## Screening films that contain silicon for a desired ionisation energy

The aim is to identify which of 9 films that contain silicon has an ionisation energy of 4.79 eV, to within 0.10 eV. The ionisation energy is calculated with PBE in Quantum ESPRESSO, one candidate at a time. For each candidate, the mean nearest-neighbour distance has been determined in previous calculations, as summarised in the table below.

```
candidate       crystal structure                    film  mean nearest-neighbour distance (Å)
SnSiO4(110)                C222_1                   5.3 Å                               1.7116
CdSiO3(100)                  C2/m                   6.7 Å                               1.7667
MgSiO3(0001)                  R-3                  18.3 Å                               1.8247
CoMoSi(110)          half-Heusler                   7.8 Å                               2.3204
Si5Se2O8(001)                   –  9 Å, Se at the surface                               1.6870
CdSiSbN(11-20)               P3m1                   9.8 Å                               2.0444
Si2GeN4(010)               P2_1/m                   7.5 Å                               1.7156
SiO2(100)                  Pna2_1                  10.3 Å                               1.5855
HfSiO4(010)                  Cmmm                   6.6 Å                               1.8368
```

The choice of candidates draws on earlier results for films that contain silicon, which indicate that a larger mean nearest-neighbour distance mostly goes together with a lower ionisation energy.

1. Starting with Si2GeN4(010), the calculated ionisation energy is 5.83 eV.
2. The result is above the target, which points to a crystal with a larger mean nearest-neighbour distance. For HfSiO4(010), with a mean nearest-neighbour distance of 1.8368 Å, the value obtained is 7.25 eV.
3. With HfSiO4(010), the result diverged from the target in spite of the rule of thumb, which suggests that more than the mean nearest-neighbour distance is involved. Since the result exceeds the target, the next candidate is chosen with a larger mean nearest-neighbour distance. This is CoMoSi(110), with a mean nearest-neighbour distance of 2.3204 Å, and its calculation yields 4.76 eV.

As this value is within the tolerance of the target, the search is concluded, and this crystal is the one sought.